## Tuning the transverse strain of Mg2Cu (Fddd) by strain along [010] under uniaxial stress

This search concerned the strain along [010] under uniaxial stress needed for Mg2Cu (Fddd) to reach a transverse strain of -0.51 %, within 0.05 %. The transverse strain was calculated with PBEsol, using VASP. Runs could be performed only at -2, -1, +1 and +2 %.

The first run, at -1 %, gave 0.28 %. At this stage the result was too high. It is known that a crystal that is stretched in one direction usually shrinks across it, so the search moved to +1 %. There the value was -0.25 %. Drawing a straight line through the last two results placed the target near +2.0 %. The closest setting available was +2 %, and it gave -0.48 %. This was within the tolerance, and the search ended there.

For reference, the runs were gathered in the following table in chronological order.

| strain (%) | transverse strain (%) |
|---|---|
| -1 | 0.28 |
| 1 | -0.25 |
| 2 | -0.48 |